## Which of the crystals that contain strontium has the wanted formation energy

The question is which of 11 crystals that contain strontium has a formation energy of -0.496 eV/atom, within 0.100 eV/atom. The formation energy is calculated with PBEsol in VASP, one candidate at a time. The volume per atom for each candidate, from earlier calculations:

| candidate | structure | volume per atom (Å³) |
|---|---|---|
| SrPd2BiP | I4mm | 21.268 |
| Sr2VO4 | I4/mmm | 12.873 |
| BaSrTiPbO6 | F-43m | 13.725 |
| BaSr2Ti3O9 | P4/mmm | 12.062 |
| Sr3InN3 | P6_3/m | 19.986 |
| BaSr2Ca3Hg4 | Pm | 33.202 |
| SrTe | rock salt | 36.181 |
| Sr3Ti2RuO9 | P-3m1 | 11.845 |
| Sr2Zr7O16 | R-3 | 12.596 |
| SrCaSn2Se6 | P4/mmm | 28.599 |
| Sr2CdSi2O7 | P-42_1m | 14.759 |

The choice of candidates rests on earlier results for crystals that contain strontium: those with a larger volume per atom mostly have a higher formation energy.

First candidate: SrPd2BiP, giving -0.679 eV/atom.

The value is too low, so a larger volume per atom is needed. SrCaSn2Se6, at 28.599 Å³, gives -0.631 eV/atom.

Too low. I moved to a larger volume per atom with BaSr2Ca3Hg4 (33.202 Å³), which gives -0.478 eV/atom.

This is the crystal in question. The search is finished after three runs.